The task is to find the pressure at which HfNbSe4 (P2/m) has a volume per atom of 20.86 Å³, within 0.08 Å³. The runs use PBE+D3(BJ) in VASP. The calculations can be done at 0, 1, 2, 3 and 4 GPa and at no other setting.

A first calculation at 0 GPa yields 22.18 Å³.
Because pressure lowers the volume per atom and the current value is too high, the next setting to try is 1 GPa. This yields 21.68 Å³.
A straight line through the last two runs reaches the target at about 2.6 GPa. The nearest available setting is 3 GPa. It gives 20.90 Å³.
This lies within the tolerance. The search ends.